The question is at which pressure the density of Al3B5N8 (Amm2) reaches 2.350 g/cm³, within 0.020 g/cm³. Calculations with rev-vdW-DF2 in Quantum ESPRESSO answer it. Runs can be carried out at 0, 2, 4 and 6 GPa and at no other settings.

At 6 GPa, the first run gives 2.664 g/cm³.
The current value is too high. From physics, pressure raises the density. The search therefore moves to 4 GPa. This run gives 2.583 g/cm³.
A linear estimate from the last two runs puts the target near -1.8 GPa. The closest setting that can be used is 0 GPa. The run there gives 2.350 g/cm³.
The result falls inside the tolerance. The search is complete.